Finding the biaxial strain in the (001) plane that gives Hf3Co4Ni2Si6 (F222) a chosen density

Which biaxial strain in the (001) plane gives Hf3Co4Ni2Si6 (F222) a density of 8.717 g/cm³, within 0.006 g/cm³? Runs with SevenNet-0 in SevenNet 0.13.0 settle it. The available settings are -0.5, 0, +0.5 and +1 %, and no others can be run.

Starting at 0 % gives 8.677 g/cm³. -0.5 % comes next, because stretching a crystal usually lowers its density and the value so far is too low. It gives 8.715 g/cm³. The result lies within the tolerance, so no further run is needed.